In this search, the setting that changes is the biaxial strain in the (001) plane, and the goal is a density of 3.459 g/cm³ for Ca2Mn2N (P4/mmm), within 0.004 g/cm³. All runs use CHGNet 0.3.0 in the chgnet package. It helps to keep in mind that the calculations cover just -1, -0.5, 0, +0.5 and +1 %, and nothing beyond these settings.

The search opens at -1 %, with a result of 3.540 g/cm³.
It is known that stretching a crystal usually lowers its density. Because the result obtained so far is too high, the next run uses -0.5 %, and it yields 3.515 g/cm³.
A straight line through the last two runs reaches the target at about +0.62 %. The nearest available setting is +0.5 %, which gives 3.483 g/cm³.
If the result changed in a straight line, the target would lie at about +1.25 %. The run at +1 %, the nearest available setting, gives 3.460 g/cm³.
The value now falls within the accepted range around the target, so the search is complete after four runs.

Here are the same runs again, set out in a table in the sequence in which they were done.

```
strain (%)  density (g/cm³)
-1                    3.540
-0.5                  3.515
0.5                   3.483
1                     3.460
```